Goal: pick, from 10 crystals of space group R-3 that contain oxygen, a crystal with a mean nearest-neighbour distance of 2.091 Å within 0.009 Å. The mean nearest-neighbour distance comes from HSE06 runs in the unnamed code, one candidate at a time. Each candidate's mean atomic mass is already known and appears below.

```
candidate  mean atomic mass (u)
MgGeO3                    28.99
CaTiO3                    27.19
CaLa2MnO6                 46.88
Ca2ScBiO6                 43.01
SrTiO3                    36.70
La2InFeO6                 54.45
CdPbO3                    73.52
CdSnO3                    55.82
MgSnO3                    38.20
MgNiO3                    26.20
```

Earlier results show a trend within crystals of space group R-3 that contain oxygen. A higher mean atomic mass mostly comes with a larger mean nearest-neighbour distance, which points to the next candidate. The first calculation, for SrTiO3, returns a mean nearest-neighbour distance of 1.993 Å. Too low. The next choice is La2InFeO6, with a higher mean atomic mass of 54.45 u, and it returns 2.097 Å. This crystal meets the target of 2.091 Å, so the search ends after two runs.